Problem: at which share of N replaced by As does the mean nearest-neighbour distance of BN (zinc blende) reach 1.864 Å, within 0.030 Å? Calculations with r2SCAN+rVV10 in the unnamed code answer this. Admissible settings: 0, 25, 50, 75 and 100 %. No intermediate values can be computed.

Starting at 100 % gives 2.067 Å. The first run lies at a limit of the range, and its result is too high. Only one direction is left. The run at 75 % gives 1.844 Å. The deviation from the target 1.864 Å is within the tolerance. The search ends here. The interpolated setting for exactly 1.864 Å is about 77.2 %.